This example shows how to search for the thickness of a film with (100) faces that brings the net spin moment per atom of FeCo (Cmmm) to 2.200 μB, within 0.005 μB. Each run is a PBEsol calculation in VASP 6.6.1. Each calculation has to use one of the settings listed here: 4.2, 5.6, 6.9 and 8.3 Å.

Our first calculation is at 5.6 Å. The result is 2.290 μB. That is too high, and a single run cannot tell us which way to go, so we make a second run at 4.2 Å. It gives 2.293 μB. We moved in the wrong direction. Going to the other side, at 8.3 Å, gives 2.199 μB. That is close enough to the target of 2.200 μB, and we can stop.

To sum up, the following table gathers the runs described so far, listed in the order in which they were done.

```
thickness (Å)  net moment per atom (μB)
5.6                               2.290
4.2                               2.293
8.3                               2.199
```